**Searching crystals that contain arsenic for a wanted mean nearest-neighbour distance**

The question was which of these 12 crystals that contain arsenic has a mean nearest-neighbour distance of 2.5957 Å, give or take 0.0300 Å. I ran the candidates one by one with PBEsol in SIESTA.

The table lists the mean atomic mass of each candidate. These values were known beforehand.

```
candidate      structure  mean atomic mass (u)
GaIn3AsN3           Amm2                  66.4
LiAsO3               R-3                  26.0
BaPb2As2           P-3m1                 140.3
TaAs             WC type                 127.9
Nb6As5P            P-62m                  80.3
GaInAsN               Pm                  68.4
NaZn4As3          P4/mmm                  63.7
Ga3BiAs2           I-4m2                  94.7
Al2In4B2SbAs7       Amm2                  73.8
Al2SbAs              R3m                  62.7
TlAsS2              R-3m                  85.9
Cs2CuAsBr6         Fm-3m                  88.4
```

Among crystals that contain arsenic, a higher mean atomic mass mostly goes with a larger mean nearest-neighbour distance. That guides the choice here.

First up was Al2In4B2SbAs7. The result was 2.3567 Å. The result was below the target. So I went to a higher mean atomic mass and chose Ga3BiAs2 (94.7 u). That gave 2.5366 Å. That is too low, so I picked a crystal with a higher mean atomic mass: TaAs, at 127.9 u. It gave 2.6112 Å. This one fits, so I stopped here.